This search asks at which strain along [111] under uniaxial stress the density of Si4GeC3 (P-43m) reaches 3.52 g/cm³, within 0.01 g/cm³. PW91 calculations in SIESTA 5.4.2 answer it. Runs exist only at the following settings: -2, -1, 0, +1 and +2 %.

At +1 %, the first calculation yields 3.47 g/cm³. So far the result is too low. Because stretching a crystal usually lowers its density, the next run uses 0 % and obtains 3.49 g/cm³.

The result approaches the target but stops short, so we push on to -2 % and get 3.54 g/cm³. A straight line through the two latest runs hits the target at roughly -1.2 %. At -1 %, the nearest available setting, the result is 3.52 g/cm³. With this result inside the tolerance, the search is complete.